This search covers 12 crystals that contain tantalum. The target is a volume per atom of 13.803 Å³, within 0.200 Å³, and each candidate gets its own HSE06 run in the unnamed code. For all candidates, the mean atomic mass is known in advance:

```
candidate  structure  mean atomic mass (u)
Ta5NbC3         P31m                 114.9
Hf2TaN          Cmmm                 138.0
HfTa3C4         Pmmm                  96.2
TaWGe         P4/nmm                 145.8
TaVGe         P4/nmm                 101.5
ZrTaC2          R-3m                  74.0
Ta3NbSi2        Fmm2                 115.3
ZrTaCN           R3m                  74.5
TaPd3Rh5        Imm2                 112.8
TaNbBi2O8         P2                  68.3
Ta3MoC4         Pmmm                  85.9
HfTaCN           R3m                  96.4
```

Earlier results for crystals that contain tantalum show that a higher mean atomic mass mostly goes with a larger volume per atom. This guides the choice. The search begins with Hf2TaN. The result is 16.219 Å³. The value is above the target. We move to a lower mean atomic mass and try Ta5NbC3 (114.9 u), which gives 13.758 Å³. The result meets the target of 13.803 Å³, so this is our crystal.